# Adjustment of the volume per atom of Li6SeC (P-6m2) through the pressure

Runs at different values of the pressure were performed with PET-OMAD-S in UPET in order to bring the volume per atom of Li6SeC (P-6m2) to 12.1 Å³, within 0.1 Å³. Runs can be carried out at 0, 3, 6 and 12 GPa and at no other settings.

A first run at 0 GPa gives 13.1 Å³. The last value was found to be too high. This points to the side of 6 GPa, because pressure lowers the volume per atom, and a value of 11.5 Å³ was obtained with that setting. A linear estimate from the last two runs places the target at about 3.8 GPa. The calculation is therefore performed at 3 GPa, the closest available setting, and yields 12.1 Å³. The result therefore agrees with the target of 12.1 Å³ within the tolerance, so no further runs were made. In total, three runs were required.